For W2TeS3 (Imm2), the biaxial strain in the (010) plane is varied until the volume per atom is within 0.06 Å³ of 19.46 Å³. All runs use MACE-MPA-0+D3(BJ) in MACE. Calculations are available only at -1.2, 0, +1.2 and +2.4 %.

The first run, at 0 %, gives 19.59 Å³. −1.2 % is chosen next. The value so far is too high, and stretching a crystal usually gives it more volume. The run with −1.2 % gives 19.30 Å³. The search ends without a match. The target 19.46 Å³ lies between the results for the adjacent settings −1.2 % and 0 %, and both are outside the tolerance. 0 % comes closest (19.59 Å³). A straight line between the two results gives about −0.5 %.